# Finding the share of Br replaced by I for a target density in CsKAgBiBr6 (F-43m)

This search concerns CsKAgBiBr6 (F-43m) and its density. The target is 4.843 g/cm³, with a tolerance of 0.010 g/cm³. The setting to vary is the share of Br replaced by I, and the runs use PBEsol in VASP 6.6.1. The available settings are limited to 0, 33.3, 66.7, 83.3 and 100 %.

We begin with a run at 83.3 %. This gives 4.881 g/cm³. The first value lies above the target. One run cannot tell which way to move. A second run at 100 % gives 4.912 g/cm³. A linear estimate from the last two runs puts the target near 63 %. The closest setting that can be used is 66.7 %. The run there gives 4.846 g/cm³. That meets the target of 4.843 g/cm³. No further runs are needed.